## Screening point defects in crystals that contain sulfur by change in volume per atom

The question: which of 11 point defects in crystals that contain sulfur has a change in volume per atom of −1.34 %, within 0.10 %? The change in volume per atom is calculated with PBE+D3(BJ) in GPAW 26.7.0, for one candidate at a time.

From earlier calculations we have the distance to the site's neighbours of all candidates. The table lists them.

| candidate | crystal structure | defect | mean distance to neighbours (Å) |
|---|---|---|---|
| PtSnS4 | P2/m | 25% As, −2.25% biaxial strain in the (001) plane | 2.7021 |
| Ga4Te2SeS | P3m1 | Sn-doped, cell of 32 atoms | 2.7613 |
| Ga4SeS3 | P3m1 | Br-doped, cell of 32 atoms | 2.6954 |
| NbWS4 | P-6m2 | V-doped, cell of 24 atoms | 2.3781 |
| ReMoTeS3 | P3m1 | Se-doped, cell of 24 atoms | 2.5597 |
| Ga3InSe2S2 | P3m1 | As-doped, cell of 32 atoms | 2.4151 |
| PtTeS | P3m1 | As-doped, cell of 27 atoms | 2.5495 |
| Pt2Te2SeS | P3m1 | P-doped, cell of 24 atoms | 2.4793 |
| ZrS2 | CdI2 type | Br-doped, cell of 27 atoms | 2.7978 |
| TaW2MoS8 | Pmm2 | Ga-doped, cell of 24 atoms | 2.4767 |
| W2TeS3 | Pmn2_1 | P-doped, cell of 24 atoms | 2.4328 |

Earlier results for point defects in crystals that contain sulfur show a pattern. Those with a larger distance to the site's neighbours mostly have a larger change in volume per atom. This guides our choice.

Start with Se-doped ReMoTeS3. The calculated change in volume per atom is −0.46 %. That is too high. So we pick a crystal with a smaller distance to the site's neighbours: Ga-doped TaW2MoS8, whose distance to the site's neighbours is 2.4767 Å. It gives 2.08 %. This goes the wrong way. Ga-doped TaW2MoS8 breaks the rule of thumb, which shows that the distance to the site's neighbours alone does not decide. The search continues. A smaller distance to the site's neighbours should bring the value down. So we try V-doped NbWS4, at 2.3781 Å. The result is −1.31 %. This is the crystal we were looking for.